## TeO3 (R-3c): finding the pressure that gives the wanted volume per atom

At what pressure does the volume per atom of TeO3 (R-3c) reach 11.1 Å³, within 0.1 Å³? We answer this with PBE calculations in VASP 6.6.1. Only a fixed set of settings can be run: 0, 5, 10 and 15 GPa.

At 0 GPa, the first run gives 12.2 Å³. The last value was too high. Since pressure lowers the volume per atom, the right move is toward 5 GPa. The result there is 11.6 Å³. From the last two runs, a linear estimate puts the target at about 9.2 GPa. We take 10 GPa, the closest available. It gives 11.1 Å³. That is within the tolerance, so the search stops here.